Here the question is at what pressure the lattice parameter b of AuPd5Sn2 (Amm2) comes to 5.705 Å within 0.009 Å, and it is answered by PBEsol calculations run in VASP. Only the settings 0, 4, 8 and 12 GPa were accessible in the calculations.

The search begins at 0 GPa, where the result is 5.723 Å. The value obtained so far is too high. Since pressure usually shortens the lattice parameters, the next run uses 8 GPa, which gives 5.643 Å.

The target lies between the results at 0 GPa and 8 GPa, so the next run is at 4 GPa, between the two, and gives 5.680 Å. Although 5.705 Å falls between the results for the neighbouring settings 0 GPa and 4 GPa, neither comes within the tolerance. Of the two, 0 GPa is closer, giving 5.723 Å. Interpolating linearly between them places the target at about 1.7 GPa.